The question was at which strain along [1-100] under uniaxial stress the volume per atom of Ti2O3 (R-3c) came to 10.481 Å³, within 0.008 Å³. This was answered by r2SCAN calculations in VASP. We could run the calculations at -1.5, 0, +1.5 and +3 %, and at no other settings.

Started at 0 %. Result: 10.375 Å³. So far the result was too low. It is known that stretching a crystal usually gives it more volume. On that basis +3 % was chosen next. It gave 10.480 Å³. The search ended here, since the result was inside the tolerance. Total: two runs.